Among 16 crystals that contain lead, we want one whose volume per atom comes to 31.0 Å³, within 0.7 Å³. The calculations use PBEsol in VASP, one candidate at a time. We already have the mean atomic mass for all candidates, as listed here:

```
candidate            mean atomic mass (u)
NaPbAs (P4_2/mmc)                   101.7
TiNbPb2Se6 (P-3m1)                  102.9
Rh3Pb2S2 (R-3m)                     112.5
AgPb3 (Cu3Au type)                  182.4
La2PbS4 (I-42d)                      87.6
MnPb4Te3S2 (C2/m)                   133.1
BaPb3 (R-3m)                        189.7
Cs2CdPbBr3Cl3 (R3m)                  93.1
SnPb4S5 (R-3m)                      110.8
Cd3PbTe2Se2 (Cm)                    119.7
Sc2ZrPbO6 (R32)                      48.4
Pb2TeSe (P4/mmm)                    155.2
K4AuPd3Pb4 (C222)                   125.1
Pb2Se3S (Fmm2)                      113.9
Pb2BiAsO6 (P4/mmm)                   79.4
SnPb5Se6 (C2/m)                     135.7
```

Earlier results tell us something useful about crystals that contain lead: when the mean atomic mass is higher, the volume per atom is mostly larger as well. This guides which candidate we pick.

We begin with SnPb5Se6, and the result is 28.0 Å³.

To bring the value up, we go to a crystal with a higher mean atomic mass: Pb2TeSe, at 155.2 u. This gives 31.0 Å³.

This crystal meets the target of 31.0 Å³, so no more candidates need to be checked. In total the search took two runs.